# Matching a wanted effective electron mass within crystals that contain germanium: a computational search

We search 9 crystals that contain germanium for one with an effective electron mass of 0.15 mₑ (to within 0.02 mₑ), calculating candidates one by one with r2SCAN in VASP. We used structures previously relaxed at the r2SCAN+rVV10 level. Earlier calculations give the minimum direct gap of each candidate, listed below.

<table>
<tr><th>candidate</th><th>minimum direct gap (eV)</th></tr>
<tr><td>GeSnBi4Te8 (C2/m)</td><td>0.77</td></tr>
<tr><td>Ge5Sn3Se8 (P1)</td><td>1.09</td></tr>
<tr><td>GeSnSe2 (Pmn2_1)</td><td>1.13</td></tr>
<tr><td>MgZrGe2O5 (P3m1)</td><td>1.50</td></tr>
<tr><td>Ge2Bi2Te5 (P-3m1)</td><td>0.81</td></tr>
<tr><td>Mg2ZnGe3O6 (Pm)</td><td>1.97</td></tr>
<tr><td>GeSnSb4Te8 (C2/m)</td><td>0.40</td></tr>
<tr><td>GeH4 (P2_12_12_1)</td><td>6.45</td></tr>
<tr><td>Ge2Sn2Se3S (Pm)</td><td>0.98</td></tr>
</table>

For crystals that contain germanium, earlier results suggest that the effective electron mass is mostly larger where the minimum direct gap is larger, and the search follows this trend.

1. Our first calculation, for MgZrGe2O5, yields 0.68 mₑ.
2. The value is above the target. The next candidate should have a smaller minimum direct gap. GeSnSb4Te8 has 0.40 eV, and it gives 0.10 mₑ.
3. A linear estimate from the last two points suggests a minimum direct gap near 0.49 eV. Of those left, GeSnBi4Te8, at 0.77 eV, comes closest and yields 0.15 mₑ.

That matches the target of 0.15 mₑ, so this is the crystal sought.